At what strain along [001] under uniaxial stress does the mean nearest-neighbour distance of Al3Ga5N8 (Cm) come to 1.9231 Å, within 0.0007 Å? I answered this with SevenNet-l3i5 calculations in SevenNet 0.13.0. The calculations were limited to the settings -1.5, -0.75, 0, +0.75 and +1.5 %. Any answer therefore refers to one of these values rather than to a point in between.

The first run, at +0.75 %, gives 1.9292 Å. It is known that stretching a crystal usually moves its atoms apart. As the result up to this point was too high, this pointed towards 0 %, which gave 1.9259 Å. A linear estimate from the last two runs puts the target at roughly -0.64 %, so the next run was at -0.75 %, the closest setting available. It gives 1.9226 Å. This lies close enough to the target of 1.9231 Å, and the search was therefore stopped after three runs.

For reference, every run is summarised in the following table in the order it was performed.

| strain (%) | mean nearest-neighbour distance (Å) |
|---|---|
| 0.75 | 1.9292 |
| 0 | 1.9259 |
| -0.75 | 1.9226 |